Screening crystals of space group I-42m for a target minimum direct gap

We have 13 crystals of space group I-42m and want the one with a minimum direct gap of 1.05 eV, allowing 0.10 eV. The minimum direct gap is calculated with PBE in SIESTA for one candidate at a time. The following table shows the volume per atom for all candidates, known from earlier calculations.

| candidate | volume per atom (Å³) |
|---|---|
| ZnAg2SiS4 | 21.72 |
| BaZr2SnO6 | 14.65 |
| ZnAg2GeS4 | 22.60 |
| KLaSn2O6 | 13.94 |
| ZrHf3O8 | 11.39 |
| LaYSc2O6 | 13.01 |
| ZnIn2Se4 | 28.68 |
| ZrTi3O8 | 10.55 |
| Zn4Te3Se | 28.63 |
| RbScTi2O6 | 11.57 |
| ZnAg2SnS4 | 24.10 |
| La2WO6 | 16.89 |
| Zr3HfO8 | 11.54 |

We pick candidates with one trend in mind. In earlier results for crystals of space group I-42m, a larger volume per atom mostly came with a smaller minimum direct gap.

First we calculate ZnIn2Se4 and obtain 0.82 eV. We need a higher result, which points to a smaller volume per atom. Zn4Te3Se, with 28.63 Å³, gives 1.08 eV. That meets the target of 1.05 eV within the tolerance, so this is the crystal we wanted.